For Pb2TeSe (Pm), an effective electron mass of 0.274 mₑ is wanted, with a tolerance of 0.005 mₑ. The biaxial strain in the (010) plane is changed from run to run, and the effective electron mass is calculated each time with r2SCAN in VASP 6.6.1. Calculations can be run only at the following settings: -3, -1.5, +1.5 and +3 %.

At -3 %, the first run gives 0.164 mₑ. The search was started at an extreme setting, and the result came out too low. Only one direction is left open. With +1.5 %, the next run yields 0.205 mₑ. The direction of the last step was correct, but a larger change is needed. The calculation is therefore repeated at +3 %, and 0.271 mₑ is found. The required accuracy has been reached, and the search is finished with three runs.